The search covers 9 crystals that contain hafnium, with the aim of finding a Young's modulus of 180.0 GPa (tolerance 7.0 GPa). Candidates were calculated one after another with SevenNet-l3i5+D3(BJ) in SevenNet 0.13.0. The table below lists the volume per atom of each candidate as known from earlier calculations.

\begin{tabular}{lrr}
\hline
candidate & structure & volume per atom (Å³) \\
\hline
BaNaHfNbO6 & F-43m & 13.71 \\
HfO2 & P4\_2/nmc & 11.03 \\
HfTiZn2O6 & R3 & 10.97 \\
ZrHfO4 & Cmmm & 12.86 \\
Zr2Hf3S10 & C2/m & 21.81 \\
ZrHfGe2O8 & I-4m2 & 11.84 \\
Cs2HfI3Cl3 & R3m & 38.86 \\
Hf2PS2Cl & Pm & 22.04 \\
Hf2SnS6 & C2/m & 21.88 \\
\hline
\end{tabular}

Within crystals that contain hafnium, earlier results link a larger volume per atom to a lower Young's modulus in most cases. The candidates were chosen on this basis.

1. First, Hf2SnS6 was calculated. The result is 64.5 GPa.
2. Since the value falls short of the target, HfO2 was taken next because of its smaller volume per atom of 11.03 Å³. The result is 179.8 GPa.

With this result within the tolerance, the search is complete. It required two runs.